At which biaxial strain in the (001) plane does the Drude plasma energy of LuH2 (fluorite) come to 5.218 eV, within 0.004 eV? This was answered with r2SCAN calculations in the unnamed code. Runs were possible only at 0, +0.75, +1.5 and +2.25 %.

Run 1 was made at 0 % and gave 5.276 eV.

Since the opening run sat at the edge of the available settings and came out too high, only one direction was left to search. +1.5 % followed and returned 5.220 eV.

As this lay within the tolerance, the search stopped here, having used two runs.